Using the unnamed code with PBEsol, the substitution energy is calculated for candidates from 13 point defects in crystals that contain aluminium, one at a time, until one reaches 2.740 eV within 0.200 eV.

The change in volume per atom of each candidate is known from earlier calculations and is listed below.

```
candidate     crystal structure                      defect  change in volume (%)
AlIn3BiAs3                 Amm2  Se-doped, cell of 32 atoms                  -1.2
Al2Ga2SbAs3                Amm2  Cd-doped, cell of 48 atoms                   0.6
Y3Al2GaIn2N8                 Cm  Ti-doped, cell of 32 atoms                  -3.1
MnAl12                     Im-3  In-doped, cell of 26 atoms                   1.9
TaNbAl2N4O2                  P1   C-doped, cell of 30 atoms                   1.1
Al4SeC2S                    I-4  Cl-doped, cell of 64 atoms                  -0.3
AlGaIn2Sb3As                 Cm  Hg-doped, cell of 32 atoms                  -0.6
Al                       I4/mmm   V-doped, cell of 36 atoms                  -1.1
Ti2AlPt2P                   R3m  Co-doped, cell of 24 atoms                  -2.2
ZrCr3Al2C2                 P3m1   V-doped, cell of 32 atoms                   0.7
Y3AlN4                     R-3m   C-doped, cell of 32 atoms                   0.7
Mn3AlIr4                  Im-3m  Si-doped, cell of 32 atoms                  -0.2
Al2NiO4                  spinel  Au-doped, cell of 28 atoms                   3.3
```

Previous results show a tendency, within point defects in crystals that contain aluminium, for a larger change in volume per atom to go with a higher substitution energy. This informs the order in which candidates are examined. A first calculation, for In-doped MnAl12, returns 0.642 eV. The result lies below the target. The next choice, Au-doped Al2NiO4, has a larger change in volume per atom of 3.3 % and gives 2.734 eV. This is the crystal that was sought, and the search ends here.